The strain along [010] under uniaxial stress that gives Ti2S3O (Amm2) a chosen volume per atom

At which strain along [010] under uniaxial stress does the volume per atom of Ti2S3O (Amm2) reach 16.364 Å³? A deviation of 0.020 Å³ is allowed. The runs use PBEsol in VASP 6.6.1. The settings at which a calculation may be performed are restricted to -1.6, -0.8, 0, +0.8 and +1.6 %.

The search begins at 0 %. There the value is 16.178 Å³. So far the result was too low. It is known that stretching a crystal usually gives it more volume. That pointed to +1.6 % as the next setting. The run gave 16.366 Å³. The value is close enough to the target. No further runs are needed.